## Picking a crystal by elastic constant C12 from among crystals of space group P-62m

The question here is which of 11 crystals of space group P-62m has an elastic constant C12 of 65 GPa, within 7 GPa. We calculate the elastic constant C12 one candidate at a time with PET-MAD-S 1.6 in UPET 0.3.1.

Each candidate's volume per atom is already known from earlier calculations, and the table collects them:

<table>
<tr><th>candidate</th><th>volume per atom (Å³)</th></tr>
<tr><td>TaN</td><td>11.45</td></tr>
<tr><td>ScIrAs</td><td>16.39</td></tr>
<tr><td>CaZrAg2Pb2</td><td>23.68</td></tr>
<tr><td>K5AgTe3</td><td>43.81</td></tr>
<tr><td>TaNb4VN6</td><td>10.58</td></tr>
<tr><td>Zr3VRu3Si2</td><td>16.23</td></tr>
<tr><td>TaP</td><td>17.98</td></tr>
<tr><td>LaGaPt</td><td>21.97</td></tr>
<tr><td>TiRuC</td><td>11.03</td></tr>
<tr><td>LuRuB</td><td>14.03</td></tr>
<tr><td>TaAs</td><td>20.06</td></tr>
</table>

To choose the next candidate, we lean on earlier results for crystals of space group P-62m, which show that those with a larger volume per atom mostly have a lower elastic constant C12. Our first choice is TaP, and we get 127 GPa. The result exceeds the target, so a larger volume per atom is needed. CaZrAg2Pb2 has 23.68 Å³ and gives 47 GPa. Linearly, the last two results point to a volume per atom near 22.40 Å³. The closest candidate still open is LaGaPt at 21.97 Å³, which gives 63 GPa. The answer is LaGaPt, with 63 GPa, found after three runs.